My question here is which of 12 crystals of space group I-42m reaches a formation energy of -3.0562 eV/atom, with a tolerance of 0.1000 eV/atom. I answered it by calculating candidates one after another with vdW-DF-C09 in SIESTA 5.4.2.

The following table summarises the volume per atom of each candidate, taken from calculations carried out earlier.

```
candidate   volume per atom (Å³)
BaNa2SiSe4                 27.47
Au2HgSnSe4                 27.81
AgIO4                      15.33
Ag3AsSe4                   26.54
BaNa2SiTe4                 33.86
KLaNb2O6                   12.89
Li2ZnSnS4                  21.12
Sr3Li4PbN4                 17.77
KYNb2O6                    12.43
Cu3AsSe4                   22.13
KNb2BiO6                   12.96
Cu2HgSnSe4                 24.56
```

To choose among the candidates, I rely on a trend seen in earlier results for crystals of space group I-42m: where the volume per atom is larger, the formation energy is mostly higher as well.

The search starts with Au2HgSnSe4. Its formation energy is 0.0386 eV/atom.

Since the value exceeds the target, the next candidate should have a smaller volume per atom. I chose KYNb2O6 (12.43 Å³) and obtained -2.9646 eV/atom.

The search is over: this is the crystal that meets the target of -3.0562 eV/atom.